Search over share of In replaced by Ga for In5Sb3P2 (Imm2): the density should come to 5.309 g/cm³ within 0.010 g/cm³. Calculations: r2SCAN, VASP. Only the settings 0, 20, 60, 80 and 100 % are open for runs.

The first run, at 0 %, gives 5.348 g/cm³. With the first run at one end of the range and its value too high, there is only one direction left to search. 60 % comes next and yields 5.266 g/cm³.

A straight line through the last two runs reaches the target at about 29 %. Nearest available setting: 20 %, giving 5.315 g/cm³. This is within the tolerance, so the search ends.